**Setting the band gap of Ge4Te3Se (Pm) by means of strain along [100] under uniaxial stress**

This section looks for the strain along [100] under uniaxial stress that gives Ge4Te3Se (Pm) a band gap of 0.28 eV, within 0.01 eV. All runs use rev-vdW-DF2 in Quantum ESPRESSO 7.5. Calculations are available only at -1.6, -0.8, 0, +0.8 and +1.6 %.

A first calculation at 0 % yields 0.33 eV. This is above the target. A second point is needed to see the trend. At -1.6 % the value is 0.42 eV.

By a straight line through the last two results, the target lies at about +0.89 %. Of the available settings, +0.8 % is nearest. It yields 0.28 eV. The target of 0.28 eV is reached within the tolerance. The search ends after three runs.